For In2SbAs (P-6m2), we search for the pressure that gives a lattice parameter a of 4.0552 Å within 0.0040 Å. The runs use r2SCAN in VASP 6.6.1. Calculations are available only at 0, 1, 2, 3 and 4 GPa.

We start at 0 GPa. This gives 4.0993 Å. So far the value is too high. The next setting is 1 GPa, chosen because pressure usually shortens the lattice parameters. It gives 4.0746 Å.

Drawing a straight line through the last two results points to about 1.8 GPa. At the nearest setting, 2 GPa, the result is 4.0532 Å. The target is reached within the tolerance. In total, three runs were made.